Goal: a band gap of 5.93 eV, within 0.20 eV. Candidates: 8 crystals of space group P6_222. Method: LDA in GPAW, one candidate per run. The crystal structures were relaxed beforehand with a different method, PBE.

Known values of the mean atomic mass for all candidates:

| candidate | mean atomic mass (u) |
|---|---|
| TiO2 | 26.62 |
| Mg2Ni | 35.77 |
| WPb2 | 199.41 |
| SiO2 | 20.03 |
| NbGe2 | 79.39 |
| CO2 | 14.67 |
| SnO2 | 50.24 |
| GeO2 | 34.88 |

We choose by mean atomic mass. For crystals of space group P6_222, a higher mean atomic mass has mostly gone with a smaller band gap.

Start with GeO2. The result is 2.87 eV. This is too low, so we need a lower mean atomic mass. CO2 has 14.67 u. Its result is 6.00 eV. This is the crystal we were looking for.